Screening crystals that contain antimony for a target bulk modulus

The task in this entry is to find, among 9 crystals that contain antimony, one whose bulk modulus is 39.65 GPa within 1.00 GPa. Each candidate is calculated separately with PBE in GPAW 26.7.0. From earlier calculations, the candidates have the mean nearest-neighbour distances shown here.

```
candidate             mean nearest-neighbour distance (Å)
Na4Ag2SbAs (Amm2)                                  2.8653
VRuSb (half-Heusler)                               2.6141
Ga3InSbAs3 (Amm2)                                  2.5670
Ga3InSb3As (Amm2)                                  2.6188
K2Ca2SbAs (P4mm)                                   3.1736
BaCd2Sb2 (P-3m1)                                   3.0468
BiSb (P2_1/m)                                      2.9881
GaSb (NiAs type)                                   2.9064
Al2GaSb2As (P3m1)                                  2.5894
```

Among crystals that contain antimony, a larger mean nearest-neighbour distance has mostly gone with a lower bulk modulus in earlier results. I let this guide which candidate to try.

I start with Ga3InSbAs3 and obtain 52.49 GPa. To bring the value down I take Ga3InSb3As, whose mean nearest-neighbour distance of 2.6188 Å is larger. It yields 46.71 GPa. Since the result lies above the target, I choose a candidate with a larger mean nearest-neighbour distance. It is Na4Ag2SbAs (2.8653 Å), and the result is 26.25 GPa. The search ends without a match. From the results so far and the rule that guided the search, the wanted crystal should have a mean nearest-neighbour distance between 2.6188 Å and 2.8653 Å, but none of the untried candidates falls in that range. The closest result was that of Ga3InSb3As, at 46.71 GPa.